**Matching the transverse strain of GeO2 (rutile) to a goal through the strain along [110] under uniaxial stress**

We want to find the strain along [110] under uniaxial stress at which GeO2 (rutile) has a transverse strain of 0.21 %, give or take 0.02 %. To find it, we run PET-OMat-S calculations in UPET. The available settings are limited to -2, -1, +1 and +2 %.

We start at -1 % and get 0.10 %.

Our current value is too low, and a crystal that is stretched in one direction usually shrinks across it. The search therefore moves to -2 %, which gives 0.21 %.

The result falls within the tolerance, so the search is finished after two runs.